At which biaxial strain in the (001) plane does the strain normal to the plane of SnO2 (rutile) reach 0.996 %, within 0.100 %? Calculations with revTPSS in VASP should answer this. The choice is limited to -1.6, -0.8, +0.8 and +1.6 %. Settings in between can't be run.

The first run, at +0.8 %, gives -0.569 %.

The value so far is too low. Since a crystal that is stretched in a plane usually gets thinner across it, the next setting to try is -1.6 %. It gives 1.246 %.

Since the target falls between -1.6 % and +0.8 %, we try -0.8 %, in between, and get 0.602 %.

The search ends without a match. The target of 0.996 % falls between the results for -1.6 % and -0.8 %, two neighbouring settings, and neither result is close enough. -1.6 % comes nearest with 1.246 %. Interpolating linearly puts the target at about -1.29 %.